The task is to find the biaxial strain in the (010) plane at which Nb3WO8 (Cmmm) has a strain normal to the plane of −0.83 %, within 0.08 %, using PBEsol calculations in Quantum ESPRESSO. Runs are possible at -2, -1, +1 and +2 %, and at no other settings.

The search opens at +1 %, with a result of −0.38 %.

It is well established that a crystal that is stretched in a plane usually gets thinner across it. Given that the current value is too high, +2 % is the natural next choice, and it yields −0.78 %.

Close enough: the search is complete.